We ask at which strain along [0001] under uniaxial stress the volume per atom of CdSe (wurtzite) reaches 28.258 Å³, within 0.020 Å³, and answer this with calculations using PBEsol in VASP. Runs are available at -2, -1, 0, +1 and +2 % and at no other settings.

The first run, at +1 %, gives 28.352 Å³. The value so far is too high. Since stretching a crystal usually gives it more volume, the search moves to 0 %, which gives 28.252 Å³. This meets the target of 28.258 Å³ within the tolerance, so no further runs are needed. Interpolating between the runs, we expect exactly 28.258 Å³ at about +0.06 %.